Calculations with MACE-MPA-0+D3(BJ) in MACE 0.3.16 determine the biaxial strain in the (10-10) plane that brings the density of ZrCdO3 (R3c) to 6.33 g/cm³ within 0.01 g/cm³. Only the settings -0.5, 0, +0.5 and +1 % are available for runs.

First run at 0 % gives 6.30 g/cm³.

The value so far is too low. Since stretching a crystal usually lowers its density, the next setting is -0.5 %, which gives 6.33 g/cm³.

The search is complete after two runs, as this result lies within tolerance.